At which biaxial strain in the (001) plane does the mean nearest-neighbour distance of W3Si4Ge2 (Cm) reach 2.6130 Å, within 0.0010 Å? Answered by r2SCAN calculations in VASP. The settings are limited to 0, +0.75, +1.5 and +2.25 %.

Start at 0 %, giving 2.6043 Å. So far the value is too low. It is known that stretching a crystal usually moves its atoms apart, so the next run uses +1.5 % and gives 2.6221 Å. By a linear estimate the target lies at about +0.73 %. Next run at +0.75 %, the nearest setting: 2.6133 Å. This is within tolerance, and the search ends after three runs.